The task is to pick from 11 crystals that contain silicon one whose maximum zone-centre phonon frequency without LO shift is 1101.04 cm⁻¹, to within 20.00 cm⁻¹. I run LDA calculations in CP2K for one candidate after another.

Earlier calculations give the volume per atom of each candidate, as listed below.

| candidate | volume per atom (Å³) |
|---|---|
| Si5Sn2Pb (Cmm2) | 24.346 |
| ZnSiO3 (R32) | 8.681 |
| Si2Ge2SnC (Imm2) | 18.346 |
| SiC (Pmma) | 10.402 |
| MoSiC2 (P-4m2) | 11.373 |
| CoSi2 (fluorite) | 12.222 |
| Si3C (P-4m2) | 14.205 |
| Ti2SiGe (Pmmm) | 14.513 |
| MoSiC2 (P3m1) | 11.251 |
| SiGe4Sn5 (Cm) | 26.765 |
| CaSiAs2 (I-42d) | 22.778 |

Among crystals that contain silicon, a larger volume per atom has mostly gone with a lower maximum zone-centre phonon frequency without LO shift in earlier results, and this guides my choice.

My first choice is Si2Ge2SnC, which gives 792.64 cm⁻¹. Too low. I move to a smaller volume per atom and choose SiC (10.402 Å³), which gives 1101.76 cm⁻¹. The result is within the tolerance, so this is the crystal I wanted.